The aim here is to find at which share of Al replaced by Sc the maximum zone-centre vibration frequency of Al4GaInN6 (Cm) comes to 732.8 cm⁻¹, within 4.0 cm⁻¹. I answer this with PET-OMat-S calculations in UPET. Calculations can be carried out only at the following settings: 25, 50, 75 and 100 %.

My first run used 100 % and gave a value of 645.0 cm⁻¹. My first run, at an end of the range of settings, fell short of the target. With every remaining setting on one side of it, I continued with 50 % and obtained 700.9 cm⁻¹. A linear estimate from the last two runs places the target near 21 %. I therefore ran at 25 %, the closest setting available, and obtained 732.9 cm⁻¹. This lies within the tolerance around the target of 732.8 cm⁻¹, so I ended the search after three runs.